# Finding the biaxial strain in the (0001) plane that gives ZnCdO2 (P3m1) a target volume per atom

The task was to determine at which biaxial strain in the (0001) plane ZnCdO2 (P3m1) has a volume per atom of 13.81 Å³ to within 0.01 Å³. I answered it with PBEsol runs in VASP. Calculations can be carried out at -1.5, -1, -0.5 and 0 % and at no other setting.

Starting point: 0 %, result 13.95 Å³. So far the result is too high. It is known that stretching a crystal usually gives it more volume. On that basis I continued with -0.5 %, which gave 13.88 Å³.

A straight line through the last two runs reaches the target at about -1.00 %. The nearest available setting is -1 %, which gave 13.81 Å³. The result lies within the tolerance of the target, so no further runs are needed.